Which of 9 crystals of space group R3m has a maximum zone-centre phonon frequency without LO shift of 413.5 cm⁻¹, to within 30.0 cm⁻¹? Calculations with PBEsol in SIESTA, one candidate at a time, answer this.

The table below lists the volume per atom for each candidate, taken from earlier calculations.

```json
[
  {"candidate": "SiGe3", "volume per atom (Å³)": 22.53},
  {"candidate": "ZnSnN2", "volume per atom (Å³)": 13.72},
  {"candidate": "ScZnAlO4", "volume per atom (Å³)": 11.34},
  {"candidate": "CdSiN2", "volume per atom (Å³)": 12.24},
  {"candidate": "MgZn4SeS4", "volume per atom (Å³)": 21.03},
  {"candidate": "GaInSbAs", "volume per atom (Å³)": 29.14},
  {"candidate": "ZnGeN2", "volume per atom (Å³)": 11.67},
  {"candidate": "PdSnSb2", "volume per atom (Å³)": 30.52},
  {"candidate": "ZnSiN2", "volume per atom (Å³)": 10.52}
]
```

Among crystals of space group R3m, a larger volume per atom has mostly gone with a lower maximum zone-centre phonon frequency without LO shift in earlier results. We use this to choose the next candidate.

We start with ZnSiN2, which gives 998.6 cm⁻¹. Since the value is too high, a crystal with a larger volume per atom comes next. That is SiGe3, at 22.53 Å³, and it yields 393.9 cm⁻¹. The result meets the target of 413.5 cm⁻¹, so this is the crystal we wanted.